Which of the 12 crystals of space group Imm2 has a mean nearest-neighbour distance of 2.44 Å, give or take 0.03 Å? I checked one candidate at a time with PBEsol calculations in the unnamed code. Each candidate's mean atomic mass was known in advance:

```json
[
  {"candidate": "ScGa2InS6", "mean atomic mass (u)": 49.16},
  {"candidate": "Al5Sb3As2", "mean atomic mass (u)": 65.00},
  {"candidate": "Cd3Te2Se", "mean atomic mass (u)": 111.90},
  {"candidate": "Si5Ge2Sn2C", "mean atomic mass (u)": 53.51},
  {"candidate": "Ga2In3P5", "mean atomic mass (u)": 63.88},
  {"candidate": "ZrV2CN2", "mean atomic mass (u)": 38.86},
  {"candidate": "GaIn4Bi2P3", "mean atomic mass (u)": 103.99},
  {"candidate": "In2AuSb3", "mean atomic mass (u)": 131.98},
  {"candidate": "K4HfCO6", "mean atomic mass (u)": 36.91},
  {"candidate": "Mn3FeNiPd3", "mean atomic mass (u)": 74.83},
  {"candidate": "Ga2InN3", "mean atomic mass (u)": 49.38},
  {"candidate": "Al5As4P", "mean atomic mass (u)": 46.56}
]
```

To choose, I relied on what earlier results show for crystals of space group Imm2: where the mean atomic mass is higher, the mean nearest-neighbour distance is mostly larger too.

1. First up was GaIn4Bi2P3, with a result of 2.62 Å.
2. To bring the value down, I chose Mn3FeNiPd3, with a lower mean atomic mass of 74.83 u, and it gave 2.60 Å.
3. The value was above the target. Going to a lower mean atomic mass meant Ga2InN3, at 49.38 u, which gave 1.98 Å.
4. A straight line through the last two results puts the target at a mean atomic mass of about 68.26 u. Of the candidates left, Al5Sb3As2 comes nearest (65.00 u), and it gave 2.53 Å.
5. The last two results, joined by a straight line, point to a mean atomic mass of about 62.44 u. Among those left, Ga2In3P5 is closest with 63.88 u. Its result was 2.42 Å.

That puts it within the tolerance, so I stopped the search with this crystal.